AlN (rock salt): finding the share of Al replaced by Ga that gives a chosen band gap

I looked for the share of Al replaced by Ga at which AlN (rock salt) has a band gap of 1.801 eV, allowing 0.200 eV either way, and used LDA+SOC in FLEUR for every run. I took the crystal structures as relaxed with PBEsol and did not relax them again. The available settings are 0, 25, 50 and 100 %. No runs are possible between or beyond these values.

The search began at 100 %, with a result of 0.394 eV. Starting from the extreme setting gave a result below the target, so there was only one direction left to go. I moved to 50 %, and the result was 0.918 eV. Closer, but not yet there. Going further, to 25 %, gave 1.673 eV. Since this lies within the tolerance, no further runs were needed. The search took three runs in total.